For S (P3_221), the volume per atom is to reach 23.901 Å³, within 0.050 Å³. The biaxial strain in the (0001) plane needed for this is found with r2SCAN+D3(BJ) calculations in GPAW 26.7.0. Runs are available only at -0.75, 0, +0.75 and +1.5 %.

Starting at 0 %, the value is 23.583 Å³. The next run uses +0.75 % and gives 23.919 Å³. This choice follows from the last result, which was too low, and from the fact that stretching a crystal usually gives it more volume. With this, the target is reached. Two runs were needed in total. By interpolation between the runs, 23.901 Å³ itself would lie at about +0.710 %.